Among 9 crystals that contain gallium, we look for one with a minimum optical phonon frequency of 63 cm⁻¹ within 6 cm⁻¹, calculating candidates one at a time with r2SCAN+D3(BJ) in the unnamed code. Values of volume per atom for all candidates, taken from earlier calculations, are as follows.

```
candidate          volume per atom (Å³)
GaSe (P6_3/mmc)                    24.6
GaPSe2S2 (C2)                      23.9
Ga2AsP (R3m)                       21.2
GaSe (C2/m)                        24.7
Ga3InTe4 (P3m1)                    31.7
GaInTe3 (Cmc2_1)                   32.2
Al4GaP5 (R3m)                      20.2
Al2GaInN4 (P-42m)                  11.7
Sc2GaInO6 (R3)                     11.3
```

Previous results for crystals that contain gallium link a larger volume per atom mostly to a lower minimum optical phonon frequency, and the choice is based on this. GaInTe3 comes first and gives 24 cm⁻¹. Too low. The next candidate has a smaller volume per atom: GaSe (C2/m), at 24.7 Å³, gives 52 cm⁻¹. A straight line through the last two points gives a volume per atom of about 21.8 Å³. We take Ga2AsP, whose volume per atom of 21.2 Å³ is nearest among those left, and obtain 73 cm⁻¹. The straight line through the last two results reaches the target near a volume per atom of 22.9 Å³. The nearest candidate left is GaPSe2S2 (23.9 Å³), with 64 cm⁻¹. The search therefore ends here, with this crystal as the one sought.